Our task is to find, among 14 crystals that contain aluminium, a crystal with a volume per atom of 9.01 Å³, within 0.60 Å³. Each candidate is calculated in turn with PBE+U, using VASP 6.6.1.

We already know the mean atomic mass of all the candidates, and it is given in the following table.

```json
[
  {"candidate": "Eu3Al2GaSi3 (P6_3/mmc)", "mean atomic mass (u)": 73.8},
  {"candidate": "LiAlNiF6 (P321)", "mean atomic mass (u)": 23.0},
  {"candidate": "AlNiAg2F7 (Imma)", "mean atomic mass (u)": 39.5},
  {"candidate": "Cr2Al2Bi2O9 (Pbam)", "mean atomic mass (u)": 48.0},
  {"candidate": "VAl2O4F (P3_2)", "mean atomic mass (u)": 23.5},
  {"candidate": "V3AlCu3O8 (C2/m)", "mean atomic mass (u)": 33.2},
  {"candidate": "VAl3O6 (Pc)", "mean atomic mass (u)": 22.8},
  {"candidate": "EuAl2Sb4 (Pnma)", "mean atomic mass (u)": 99.0},
  {"candidate": "AlCoHgO4 (Imma)", "mean atomic mass (u)": 50.1},
  {"candidate": "Gd2Al6CuHg (P4mm)", "mean atomic mass (u)": 74.1},
  {"candidate": "Gd3Zr2AlSn3 (P6_3/mcm)", "mean atomic mass (u)": 115.3},
  {"candidate": "GdAl12Pb16 (I-43m)", "mean atomic mass (u)": 130.9},
  {"candidate": "La3CrAl5O14 (C2)", "mean atomic mass (u)": 36.0},
  {"candidate": "Mn4Al6WO16 (I-4)", "mean atomic mass (u)": 30.4}
]
```

Our choice is guided by earlier results for crystals that contain aluminium, in which a higher mean atomic mass mostly went along with a larger volume per atom. For the first candidate, LiAlNiF6, the volume per atom comes to 10.44 Å³. This is too high, so a crystal with a lower mean atomic mass is chosen next: VAl3O6, with a mean atomic mass of 22.8 u. It gives 9.26 Å³. That falls within the tolerance, so the search ends here with this crystal after two runs.